**Finding the biaxial strain in the (001) plane for a target density in BaSn2PbO6 (Amm2)**

The question is at which biaxial strain in the (001) plane the density of BaSn2PbO6 (Amm2) reaches 8.018 g/cm³, within 0.009 g/cm³. Calculations with PBEsol in GPAW answer it. Calculations are available only at -1, -0.5, 0, +0.5 and +1 %.

The search starts at 0 %. The result is 8.116 g/cm³. The current value is too high. From physics, stretching a crystal usually lowers its density. The search therefore moves to +1 %. This run gives 8.017 g/cm³. This value, 8.017 g/cm³ at +1 %, lies within the tolerance. The search ends here after two runs.